### Finding the share of Pb replaced by Ge that gives SnPb3Se4 (Pm-3m) a set density

For SnPb3Se4 (Pm-3m), the share of Pb replaced by Ge that gives a density of 6.3 g/cm³, within 0.1 g/cm³, is sought with MACE-MPA-0 calculations in MACE 0.3.16. The search is limited to runs at 0, 33.3, 66.7 and 100 %.

At 0 %, the result is 7.4 g/cm³.

The first run used the extreme setting and gave a value that is too high, so only settings on one side remain. The next is 66.7 %, which gives 6.3 g/cm³.

The result lies within tolerance, and the search is complete after two runs.